For GaCuTeS (R3m), we ask which strain along [0001] under uniaxial stress gives a density of 5.427 g/cm³, with a tolerance of 0.007 g/cm³, and answer it with PBEsol runs in VASP. Runs can be performed at -2, -1, 0, +1 and +2 %, but not at any intermediate setting.

Starting at 0 %, we obtain 5.461 g/cm³. So far the value is too high. We know that stretching a crystal usually lowers its density, so the search continues with +2 % and obtains 5.395 g/cm³.

The last two runs suggest, on a straight line, a setting of about +1.0 %. We use +1 % and get 5.428 g/cm³. This matches the target of 5.427 g/cm³ within the tolerance, so the search ends.